Finding a target maximum zone-centre phonon frequency without LO shift among crystals that contain yttrium

We search 12 crystals that contain yttrium for one whose maximum zone-centre phonon frequency without LO shift equals 150.52 cm⁻¹ within 20.00 cm⁻¹. Each candidate in turn gets a calculation with r2SCAN in VASP. Earlier calculations provide the following values of the volume per atom for the candidates.

```
candidate     structure  volume per atom (Å³)
YSe           rock salt                 23.88
Y3InN             Pm-3m                 22.25
YSc2InN4         P4/mmm                 12.66
YAl2        cubic Laves                 20.16
YNiBi      half-Heusler                 22.43
YIr           CsCl type                 19.96
YAg                Cmcm                 24.62
YN            rock salt                 14.67
YS            rock salt                 21.06
YSc4N5             I4/m                 12.14
YScAl2N4           P2/m                 10.65
YNi2        cubic Laves                 15.07
```

The choice follows a trend from earlier results for crystals that contain yttrium: those with a larger volume per atom mostly have a lower maximum zone-centre phonon frequency without LO shift.

1. The search starts with Y3InN, whose maximum zone-centre phonon frequency without LO shift comes out as 407.50 cm⁻¹.
2. The result lies above the target. We therefore turn to YAg, whose volume per atom of 24.62 Å³ is larger, and obtain 146.53 cm⁻¹.

The crystal thus fulfils the condition, and the search ends after two runs.